## Tuning the volume per atom of ZnSiO3 (C2/m) by biaxial strain in the (010) plane

The aim is to find the biaxial strain in the (010) plane that gives ZnSiO3 (C2/m) a volume per atom of 9.64 Å³, to within 0.02 Å³. Runs with CHGNet 0.3.0 in the chgnet package settle the question. Runs are available only at the following settings: -2.4, -1.6, -0.8 and 0 %.

A first run at -2.4 % yields 9.52 Å³.

The value so far is too low. Since stretching a crystal usually gives it more volume, the next setting to try is -0.8 %, and it gives 9.73 Å³.

A straight line through the last two runs reaches the target at about -1.49 %. The nearest available setting is -1.6 %, which gives 9.63 Å³.

This is close enough to 9.64 Å³, so no further runs are needed.